Here is our question. At which strain along [11-20] under uniaxial stress does the volume per atom of TiReW2S8 (P3m1) reach 17.63 Å³, within 0.02 Å³? We answer it with PBE+D3(BJ) calculations in GPAW. Only the following settings can be chosen for a run: -2, -1, 0, +1 and +2 %.

We begin at +2 %. The first run gives 17.66 Å³.

The current value is too high. Here the physics helps, since stretching a crystal usually gives it more volume. The next setting is therefore +1 %. It gives 17.57 Å³. Look at +1 % and +2 %. No other setting lies between them. The target of 17.63 Å³ falls between their results. But both results miss the tolerance. So the search ends with +2 % as the closest, at 17.66 Å³. Drawing a straight line between the two results gives about +1.7 %.